## In search of the right share of Zn replaced by Cd: the volume per atom of ZnO (rock salt)

At which share of Zn replaced by Cd does the volume per atom of ZnO (rock salt) come to 12.11 Å³, within 0.20 Å³? I tried to answer this with PBEsol calculations in the unnamed plane-wave code. Only the following settings could be computed: 0, 25, 50, 75 and 100 %.

The first calculation, at 0 %, comes out at 9.70 Å³.

Because I had started at an extreme setting and fallen short, there was only one direction left to go. I moved to 50 % and obtained 11.49 Å³.

By a straight line through the last two points, the target should lie around 67 %. At 75 %, the nearest setting, the result is 12.23 Å³.

That result lies within the tolerance, so three runs were all it took.